## Finding the biaxial strain in the (0001) plane that gives TlBiS2 (R-3m) a chosen volume per atom

The volume per atom of TlBiS2 (R-3m) is to be brought to 28.14 Å³, within 0.04 Å³, by a suitable choice of biaxial strain in the (0001) plane. The calculations use PBE in VASP. Runs are possible at -0.75, 0, +0.75 and +1.5 %, and not at any setting in between.

Starting at 0 %, the calculation gives 27.84 Å³. It is known that stretching a crystal usually gives it more volume. As the value obtained so far is too low, the search moves to +0.75 %, and the result there is 28.05 Å³. Moving on in the same direction, the next run at +1.5 % gives 28.26 Å³. Since the results for +0.75 % and +1.5 % bracket 28.14 Å³ but neither is within the tolerance, no available setting meets the target. The closest result, 28.05 Å³, comes from +0.75 %. A linear estimate between the two puts the target at approximately +1.07 %.

The runs described so far are gathered below, listed in the order in which they were performed.

```json
[
  {"strain (%)": 0, "volume per atom (Å³)": 27.84},
  {"strain (%)": 0.75, "volume per atom (Å³)": 28.05},
  {"strain (%)": 1.5, "volume per atom (Å³)": 28.26}
]
```